### Selection of a crystal with a chosen volume per atom from crystals of space group R-3m

This search runs through 10 crystals of space group R-3m to find a volume per atom of 29.37 Å³, allowing 0.60 Å³. Calculations with LDA in the unnamed plane-wave code are done for one crystal at a time.

Known values of mean atomic mass for the candidates are listed below.

```json
[
  {"candidate": "Sn", "mean atomic mass (u)": 119},
  {"candidate": "Hg", "mean atomic mass (u)": 201},
  {"candidate": "CsH", "mean atomic mass (u)": 67},
  {"candidate": "Y2Rh3Ge", "mean atomic mass (u)": 93},
  {"candidate": "Cs2NaAlF6", "mean atomic mass (u)": 43},
  {"candidate": "Ti3Zn", "mean atomic mass (u)": 52},
  {"candidate": "B", "mean atomic mass (u)": 11},
  {"candidate": "Bi2Se3", "mean atomic mass (u)": 131},
  {"candidate": "Ge", "mean atomic mass (u)": 73},
  {"candidate": "Bi4Se3", "mean atomic mass (u)": 153}
]
```

Earlier results for crystals of space group R-3m show that those with a higher mean atomic mass mostly have a larger volume per atom. This guides the choice.

The first candidate is Ge. Its volume per atom comes out as 22.14 Å³.

A value below the target calls for a higher mean atomic mass. The choice is Sn, whose mean atomic mass is 119 u, and its result is 29.69 Å³.

This crystal fulfils the condition. The search ends after two runs.